We want to find the biaxial strain in the (001) plane at which SiGeN2O (Cm) has a volume per atom of 12.622 Å³, within 0.050 Å³. The runs are done with PBEsol, using GPAW. We should keep in mind that runs can only be made at the following settings: -3.6, -2.4, -1.2 and 0 %.

A first run at 0 % yields 12.988 Å³. The value so far is too high. Since stretching a crystal usually gives it more volume, the next setting should lie on the side this indicates, and so we take −2.4 %, which gives 12.525 Å³. The target lies between the results at −2.4 % and 0 %, so we try −1.2 %, which lies between them. It gives 12.758 Å³. So the search stops short. The results for −2.4 % and −1.2 %, which are adjacent settings, bracket the target of 12.622 Å³, but neither is close enough. Of the two, −2.4 % comes nearer, at 12.525 Å³. Drawing a straight line between them, the target would be reached at about −1.9 %.

Set out in sequence, the runs just described are as follows.

```
strain (%)  volume per atom (Å³)
0                         12.988
−2.4                      12.525
−1.2                      12.758
```